# Strain along [001] under uniaxial stress and the mean nearest-neighbour distance of TiAl (P4/mmm)

For TiAl (P4/mmm), which strain along [001] under uniaxial stress gives a mean nearest-neighbour distance of 2.805 Å, within 0.001 Å? Each run is a PBEsol calculation in the unnamed code. The set of possible settings is fixed. It consists of -1, -0.5, 0, +0.5 and +1 %.

The first run is at 0 %. It gives 2.795 Å. Too low. A single run cannot tell which way to go. The next run is at +1 %: 2.786 Å. A straight line through the last two runs reaches the target at about -1.11 %. The nearest available setting is -1 %. It gives 2.805 Å. The tolerance is met. The search stops here.